I want the biaxial strain in the (001) plane at which B2AsN (P-4m2) has a density of 4.886 g/cm³, to within 0.010 g/cm³. To find it, I run r2SCAN+rVV10 calculations in VASP 6.6.1. Runs are only possible at -2, -1, 0, +1 and +2 %.

My first calculation is at 0 %, and the result is 4.812 g/cm³.

−2 % is the next setting I try, because the value is too low and stretching a crystal usually lowers its density. It yields 4.966 g/cm³.

A straight line through the last two runs reaches the target at about −1.0 %. The nearest available setting is −1 %, which gives 4.888 g/cm³.

The result lies within the tolerance, and I end the search.